Calculations (PBEsol, VASP) are used to find at which pressure the entropy at 298 K of TiRu (CsCl type) equals 25.68 J/(K·mol of atoms), to within 0.07 J/(K·mol of atoms). The available settings are limited to 0, 3, 6 and 9 GPa.

Run 1, at 0 GPa: 26.17 J/(K·mol of atoms). The first run was made at an end of the available range and gave a value that was too high, so only settings on one side remain. 3 GPa was run next and gave 25.70 J/(K·mol of atoms). This falls within the tolerance, so no further settings were tried.